Finding the biaxial strain in the (0001) plane at which Ga2In2Se3S (P3m1) reaches a target minimum direct gap

We want the biaxial strain in the (0001) plane at which Ga2In2Se3S (P3m1) has a minimum direct gap of 0.881 eV, give or take 0.040 eV. To find it we run SCAN calculations with VASP. The crystal structures were relaxed beforehand with r2SCAN+D3(BJ), and these calculations start from those structures. Now, runs can be done at -2, -1, 0, +1 and +2 %, but not at any other setting.

Our opening run at −1 % yields 1.152 eV. That's above the target. Since one run can't tell us the direction, we add a run at 0 %, which gives 0.966 eV. That moved the right way but not far enough, so we go further, to +2 %, and get 0.601 eV. The target is somewhere between 0 % and +2 %. We pick +1 %, which lies between them, and that gives 0.776 eV. Here the search ends without a setting that works. The target of 0.881 eV lies between the results for 0 % and +1 %, which are neighbours among the available settings, but neither result is within the tolerance. The closer of the two is 0 %, with 0.966 eV, and a straight line between the two results would reach the target at about +0.4 %.